Worked example: finding the biaxial strain in the (001) plane at which Sc3InN (Pm-3m) reaches a chosen volume per atom

We want the biaxial strain in the (001) plane that brings the volume per atom of Sc3InN (Pm-3m) to 17.34 Å³, with a tolerance of 0.05 Å³. To find it, we run calculations with PET-MAD-S 1.6 in UPET at several settings. Only the settings -4.5, -3, -1.5 and 0 % are open to us, so we work with these.

Our first try is at 0 %, and it comes out at 17.66 Å³. The current value is too high, and stretching a crystal usually gives it more volume. Both together point to -3 % as the next setting. Running it gives 16.98 Å³. Drawing a straight line through the last two points, we expect the target near -1.4 %. We run the closest setting, -1.5 %, and get 17.32 Å³. We are done. At -1.5 % the result is 17.32 Å³, close enough to the target of 17.34 Å³, after three runs in total.